We looked among 11 crystals of space group Cm for one whose Young's modulus came to 111 GPa, within 7 GPa, calculating one candidate after another with PET-MAD-S 1.6 in UPET.

The mean nearest-neighbour distance of the candidates had been calculated before, and the values appear in the table below.

| candidate | mean nearest-neighbour distance (Å) |
|---|---|
| GaIn5Sb6 | 2.76 |
| Al2GaSb2N | 2.18 |
| AlGa5As3P3 | 2.39 |
| Ga6SbAs3N2 | 2.26 |
| TaAsP | 2.52 |
| MgZn3Cd2Hg2Se8 | 2.52 |
| WMoAs2P2 | 2.37 |
| Mg3Zn6Cd3Se4S8 | 2.40 |
| Ga5AsN4 | 2.00 |
| Si9GeC4 | 1.95 |
| Cd6Te3SeS2 | 2.65 |

This rule held for crystals of space group Cm in earlier results: those with a larger mean nearest-neighbour distance mostly had a lower Young's modulus. It shaped the order of the search. The search began with Cd6Te3SeS2, which gave 35 GPa. That was too low, so the next candidate had a smaller mean nearest-neighbour distance: Mg3Zn6Cd3Se4S8, with 2.40 Å. It gave 60 GPa. The value was too low, pointing to a smaller mean nearest-neighbour distance. The next candidate, Ga6SbAs3N2 with 2.26 Å, gave 112 GPa. That was close enough to 111 GPa, so this crystal was the one the search had been looking for. It took three runs.